Tuning the volume per atom of AlB6N7 (Fmm2) by pressure

The aim is to find the pressure at which the volume per atom of AlB6N7 (Fmm2) reaches 8.540 Å³, within 0.040 Å³. This is determined from PET-MAD-S 1.6+D3(BJ) calculations in UPET. Only the following settings can be computed: 0, 1, 2 and 4 GPa.

Starting at 0 GPa, the result is 9.435 Å³. The value so far is too high. Since pressure lowers the volume per atom, the next setting is 1 GPa, which gives 9.098 Å³. The linear estimate from the last two runs is about 2.7 GPa. The closest setting that can be run is 2 GPa, and it gives 8.879 Å³. Fitting a straight line to the last two results puts the target near 3.5 GPa. The run is made at 4 GPa, the nearest available setting, giving 8.548 Å³. With this result the target of 8.540 Å³ is met within the tolerance, after four runs in total.